Selection from films that contain nitrogen by minimum direct gap

The aim was to find which of 11 films that contain nitrogen had a minimum direct gap of 1.79 eV, within 0.06 eV. The minimum direct gap was calculated for one candidate at a time with PBEsol in the unnamed code.

Earlier calculations had already given the mean nearest-neighbour distance of every candidate. These values are listed below.

| candidate | crystal structure | film | mean nearest-neighbour distance (Å) |
|---|---|---|---|
| Ta2WMoN4(010) | Cm | 6.1 Å | 1.953 |
| Ga5AsP3N(100) | Imm2 | 3.8 Å | 2.180 |
| GeN2(001) | Pa-3 | 4.7 Å | 1.605 |
| AlGa3P2N2(010) | Cm | 8.8 Å | 2.007 |
| In3P2N(11-20) | P3m1 | 3.9 Å | 2.274 |
| Zn2GaNO2(100) | Cmc2_1 | 4.8 Å | 1.897 |
| GaN(110) | zinc blende | 6.4 Å | 1.886 |
| GeSn2N4(010) | P2_1/m | 6.6 Å | 1.888 |
| ZrZnN2(11-20) | P3m1 | 4.9 Å | 1.925 |
| SrN6(010) | Fddd | 14.4 Å | 1.382 |
| Mg3N2(11-20) | R-3c | 5.4 Å | 2.022 |

Among films that contain nitrogen, earlier results had shown that the minimum direct gap was mostly smaller where the mean nearest-neighbour distance was larger. The candidates were picked with this in mind. For Zn2GaNO2(100), the first candidate, the minimum direct gap came out as 1.70 eV. The result was too low. Next came GaN(110), with a smaller mean nearest-neighbour distance of 1.886 Å, which gave 1.79 eV. This was the crystal that was sought, and the search stopped after two runs.